Calculations with r2SCAN in GPAW are used to find, among 12 crystals of space group Fm-3m, one whose effective electron mass is 0.36 mₑ within 0.03 mₑ. Candidates are taken one at a time.

Previous calculations give the band gap for each of the candidates. These values are set out in the table that follows.

\begin{tabular}{lr}
\hline
candidate & band gap (eV) \\
\hline
Ca2ZrHfO6 & 4.07 \\
Na2YAgBr6 & 3.12 \\
Ba2ZrHfO6 & 3.90 \\
K3Sb & 1.37 \\
Mg2FeH6 & 2.47 \\
CsGaCl3 & 1.89 \\
LiTlCl3 & 1.06 \\
K3PCl6 & 3.24 \\
Cs2TiCl6 & 2.56 \\
Sr2ZrHfO6 & 4.10 \\
Rb2AgBiCl6 & 2.12 \\
Ba2TaBiO6 & 3.00 \\
\hline
\end{tabular}

The choice is guided by earlier results for crystals of space group Fm-3m: within that group, those with a larger band gap mostly show a larger effective electron mass.

1. The search starts with K3PCl6, which gives 0.67 mₑ.
2. The value is too high. A crystal with a smaller band gap is taken next, Ba2TaBiO6 (3.00 eV), and gives 0.79 mₑ.
3. The value for Ba2TaBiO6 departs from the target, contrary to expectation from its band gap. Other factors play a part, and the search proceeds. Since the result exceeds the target, Mg2FeH6 is chosen next for its smaller band gap of 2.47 eV. Its value is 0.92 mₑ.
4. This goes against the rule of thumb: Mg2FeH6 lies further from the target, showing that band gap is not the whole story. The search goes on. Since the result exceeds the target, CsGaCl3 is chosen next for its smaller band gap of 1.89 eV. Its value is 0.35 mₑ.

With 0.35 mₑ, CsGaCl3 meets the target of 0.36 mₑ, after four runs.